The aim of this numerical experiment is to find, among 11 crystals that contain carbon, one whose density is 6.844 g/cm³ within 0.400 g/cm³. The density is calculated with PET-OMat-S in UPET, one candidate at a time.

The following table lists the mean atomic mass of each candidate, which is already known.

```
candidate           mean atomic mass (u)
Sc3V3Tl2C2 (P-4m2)                    72
Ti4CS (I-4m2)                         39
ZrTa2C3 (P2_1/m)                      82
Re6GePbC2 (P4/mmm)                   142
Ti3V2CN4 (R-3m)                       31
Hf2TiCN2 (Imm2)                       74
Si5Ge3Sn3C5 (R3m)                     48
TaMoC2 (P-3m1)                        75
Ta6C5 (C2/m)                         104
SiSn4C3 (Pmm2)                        67
NbVC2 (P4/mmm)                        42
```

In earlier results for crystals that contain carbon, those with a higher mean atomic mass have mostly shown a higher density too, and the selection of candidates relies on this.

For TaMoC2, with which the search opens, the result is 11.232 g/cm³.

Since the result lies above the target, we turn to a crystal with a lower mean atomic mass, namely NbVC2 at 42 u. It gives 6.719 g/cm³.

That agrees with the target of 6.844 g/cm³ closely enough, so this is the crystal in question, and the search stops.